Calculations with LDA in SIESTA were run to find the share of P replaced by As that brought the band gap of GaP (zinc blende) to 0.450 eV within 0.050 eV. Only the settings 0, 25, 50, 75 and 100 % were available for runs.

Run one was done at 0 % and gave 1.508 eV. The search started from an end setting, where the value was found to be too high. This left settings on one side only. 50 % followed and yielded 1.130 eV. The result moved toward the target without reaching it. The search continued to 75 %, which gave 0.791 eV.

Moving further in the same direction, a run at 100 % yielded 0.446 eV. The result met the target of 0.450 eV within the tolerance, so no further runs were made. Interpolated between the runs, exactly 0.450 eV would have been reached at about 99.7 %.

All runs from the steps above were collected in the table below, earliest first.

| share replaced (%) | band gap (eV) |
|---|---|
| 0 | 1.508 |
| 50 | 1.130 |
| 75 | 0.791 |
| 100 | 0.446 |